Finding the strain along [010] under uniaxial stress that gives Sc4Al2GaInN8 (P2/m) the wanted volume per atom

Here the target is a volume per atom of 10.357 Å³ for Sc4Al2GaInN8 (P2/m), within 0.010 Å³, and the quantity we vary is the strain along [010] under uniaxial stress. Calculations are done with PET-MAD-S 1.6+D3(BJ) in UPET. Keep in mind that calculations are available only at -1, 0, +1 and +2 %, so the answer has to be one of these settings.

We start at +1 % and obtain 10.494 Å³. So far the result is too high. Recall that stretching a crystal usually gives it more volume. Following that, we try -1 % next and obtain 10.361 Å³. The target is met within the tolerance, and the search is complete.